We have 8 crystals that contain bismuth and want one whose formation energy is −0.46 eV/atom, give or take 0.06 eV/atom. The formation energy is calculated with Quantum ESPRESSO at the PBE level, one crystal at a time.

Earlier calculations give the volume per atom for every candidate, as shown here.

| candidate | volume per atom (Å³) |
|---|---|
| Cd2BiTe6N (P31m) | 28.63 |
| Sr2GaCdBi4 (I-4m2) | 31.23 |
| RbRu2BiO6 (P4/mmm) | 12.55 |
| Sc2AlBiO6 (R-3) | 12.65 |
| NiBiO3 (P4mm) | 11.79 |
| PdPtBiSb (P3m1) | 22.36 |
| TaNbBi2 (Imm2) | 23.25 |
| Cr2BiSbO6 (R3) | 12.85 |

For crystals that contain bismuth, earlier results suggest that the formation energy is mostly higher where the volume per atom is larger. This is our guide in choosing the next candidate.

The first candidate is Sc2AlBiO6. Its formation energy comes out as −2.66 eV/atom. That is too low, so we pick a crystal with a larger volume per atom: Sr2GaCdBi4, whose volume per atom is 31.23 Å³. It gives −0.44 eV/atom. Sr2GaCdBi4 meets the target with −0.44 eV/atom.